We look for the biaxial strain in the (001) plane at which MnFe2Ni3 (P2/m) has a volume per atom of 10.493 Å³, within 0.020 Å³, and run PBEsol calculations in VASP to find it. The workflow accepts only -2.25, -1.5, -0.75 and 0 % as settings, so the answer has to come from this list.

We begin with 0 %, which gives 10.777 Å³.

With the value too high, we turn to -1.5 %, because stretching a crystal usually gives it more volume. This run gives 10.506 Å³. This lies within the tolerance, so the search stops here after two runs.